### Single layers screened for in-plane Young's modulus

I used PW91 in GPAW 26.7.0 to find which of 13 single layers reaches an in-plane Young's modulus of 84.5 N/m. The tolerance was 4.0 N/m, and each run covered one candidate. The mean nearest-neighbour distance of every candidate is already known from earlier calculations. I have listed them below.

```
candidate  mean nearest-neighbour distance (Å)
WSe2                                    2.5481
WTe2                                    2.7366
CdI2                                    3.0277
WS2                                     2.4203
Al2SeS                                  2.3999
Ga2SeS                                  2.4346
PtS2                                    2.4041
In2SeS                                  2.6094
PtSe2                                   2.5300
MoSe2                                   2.5419
PbO2                                    2.2294
CaI2                                    3.1588
GeI2                                    3.0318
```

Among single layers, a larger mean nearest-neighbour distance mostly goes with a lower in-plane Young's modulus. That is what earlier results show. It guided my choice here.

1. I started with MoSe2, which gives 102.6 N/m.
2. That is too high. So the next candidate has a larger mean nearest-neighbour distance: WTe2, at 2.7366 Å. It gives 86.2 N/m.

This is the one. The search among the crystals stops here.